Target: a density of 4.46 g/cm³, with a tolerance of 0.20 g/cm³. Candidates: 12 crystals of space group F-43m that contain selenium. Each is calculated in turn with PBE in the unnamed code. The mean atomic mass of each candidate is already known and listed below:

```
candidate	mean atomic mass (u)
BeSe	44
HfMoSe4	98
Pb2Se	164
SbSe5	86
Zn2Se	70
Ca2Se	53
Mg5Se	33
SbSe2	93
BeSe2	56
Cd2Se	101
Sn4Se	111
AlSbSe4	77
```

We choose candidates with one rule in mind: in earlier results for crystals of space group F-43m that contain selenium, those with a higher mean atomic mass mostly had a higher density. Candidate one: HfMoSe4. Result: 8.25 g/cm³. The last value is too high. A lower mean atomic mass points to Mg5Se, at 33 u, which gives 1.35 g/cm³. Following a straight line through the last two points, we look for a mean atomic mass near 62 u. That leads to BeSe2 (56 u), with a result of 4.38 g/cm³. The result is close enough to 4.46 g/cm³, so we have found the crystal we were after.